Calculations with PBE in Quantum ESPRESSO are used to find the biaxial strain in the (0001) plane at which LiBiO3 (R-3c) attains a strain normal to the plane of 0.762 %, to within 0.200 %. Runs can be carried out at -2, -1, +1 and +2 %, and at no other setting.

A first calculation at -2 % yields 1.823 %. Physical reasoning fixes the next step. The present value is too high, and a crystal that is stretched in a plane usually gets thinner across it, so the search continues with -1 %, giving 0.896 %. The result therefore matches the target of 0.762 % within the tolerance, and no further runs are needed.